The following question is considered: which of 10 films with (110) faces that contain carbon has an electron affinity of 0.641 eV, within 0.070 eV? The electron affinity is obtained with r2SCAN in GPAW, one candidate after another.

The table below lists the band gap of the candidates, as obtained in earlier calculations.

| candidate | crystal structure | film | band gap (eV) |
|---|---|---|---|
| SnC(110) | zinc blende | 8.9 Å, H-capped | 2.067 |
| TaC(110) | zinc blende | 6.8 Å | 0.287 |
| SrC2(110) | I4/mmm | 5.8 Å | 2.350 |
| Ge3C2(110) | Imm2 | 8.1 Å | 0.194 |
| CaC2(110) | I4/mmm | 8.1 Å | 1.917 |
| Al4CO4(110) | Cmc2_1 | 9.6 Å | 0.328 |
| C(110) | diamond | 7.5 Å, H-capped | 2.559 |
| SiC(110) | zinc blende | 7.7 Å, H-capped | 2.470 |
| Si2GeC(110) | I-42d | 3.5 Å | 0.879 |
| HfSi2C3(110) | Cmc2_1 | 9.9 Å | 0.991 |

The choice is guided by a trend seen in earlier results for films with (110) faces that contain carbon: among them, a larger band gap mostly goes with a smaller electron affinity. The calculation is first performed for Al4CO4(110), yielding an electron affinity of 3.773 eV. To lower the result, a crystal with a larger band gap is required, and C(110), with 2.559 eV, is selected. It gives 0.642 eV. The target of 0.641 eV is met within the tolerance, and the search among the crystals ends here.